Finding the pressure that gives SrTi2PbO6 (P4mm) the wanted volume per atom

The aim is to find the pressure at which SrTi2PbO6 (P4mm) reaches a volume per atom of 12.4 Å³, to within 0.1 Å³. We use PBE calculations, run in VASP. The workflow supports runs at 0, 2.5, 5 and 7.5 GPa and at no other settings.

The starting point is 5 GPa, with a result of 12.1 Å³.

The value so far is too low. Since pressure lowers the volume per atom, the next setting to try is 0 GPa, which gave 12.9 Å³.

The linear estimate from the last two runs is about 3.1 GPa. The nearest setting we can use is 2.5 GPa, and it gives 12.4 Å³.

That is inside the tolerance for a target of 12.4 Å³, so we stop after three runs.